Problem: from 11 crystals that contain lutetium, find a crystal with a formation energy of -2.138 eV/atom (tolerance 0.100 eV/atom). The formation energy is computed with PBE in CP2K for one candidate at a time. The search is guided by the mean atomic mass, which is known for all candidates:

```
candidate  structure  mean atomic mass (u)
LuAl2BiO6         R3                    53
Lu2Zn17         R-3m                    77
LuBi2N3         Immm                   106
Lu2YBi3O9       P31m                    81
LuTi5         P6/mmm                    69
Lu2Zr3Al3       Amm2                    88
LaLuTa2O8         P2                    67
LuVMo2          P2/m                   104
Lu2Pb2O7       Fd-3m                    80
LuScO3           R3m                    54
LuSc3N         Pm-3m                    65
```

Among crystals that contain lutetium, earlier results show a common trend: the higher the mean atomic mass, the higher the formation energy, in most cases. This trend directs the search.

The first candidate is LuBi2N3. Its formation energy comes out as 0.011 eV/atom.

This is too high, so a crystal with a lower mean atomic mass is taken next: Lu2YBi3O9, with 81 u. It gives -2.158 eV/atom.

This crystal is the one sought, and the search ends.